Which of these 15 crystals that contain gallium has a maximum zone-centre phonon frequency without LO shift of 420.4 cm⁻¹, within 6.0 cm⁻¹? We calculate the maximum zone-centre phonon frequency without LO shift with GFN1-xTB in tblite, one candidate at a time.

Before starting, it helps to look at what is already known. The mean nearest-neighbour distance of each candidate has been calculated before and is given below.

| candidate | structure | mean nearest-neighbour distance (Å) |
|---|---|---|
| AlGa5As6 | C222 | 2.468 |
| Al3Ga2SbAs4 | I-4m2 | 2.448 |
| AlGa2In3P6 | P31m | 2.435 |
| Al3GaIn2P6 | P3m1 | 2.429 |
| AlGa2In2P5 | I-4m2 | 2.467 |
| YAl2Ga5O12 | R3 | 1.912 |
| Al2Ga6As7P | P3m1 | 2.455 |
| Al2GaInP4 | R3m | 2.414 |
| Al6GaP7 | R3m | 2.405 |
| Al7GaAs4P4 | Pmm2 | 2.394 |
| Ga5SbAs6 | Pmm2 | 2.497 |
| ScGa3N4 | Pm-3m | 2.138 |
| Al3GaSbAs3 | R3m | 2.444 |
| Ga3InAsN3 | P3m1 | 2.111 |
| Al3GaSbAs3 | Pmm2 | 2.441 |

The search is guided by a trend seen in earlier results for crystals that contain gallium, where a larger mean nearest-neighbour distance mostly goes with a lower maximum zone-centre phonon frequency without LO shift.

We begin with Al7GaAs4P4, which gives 395.8 cm⁻¹. Too low. We therefore choose ScGa3N4, with a smaller mean nearest-neighbour distance of 2.138 Å, and obtain 416.6 cm⁻¹. That is within the tolerance, so this crystal is the one we wanted.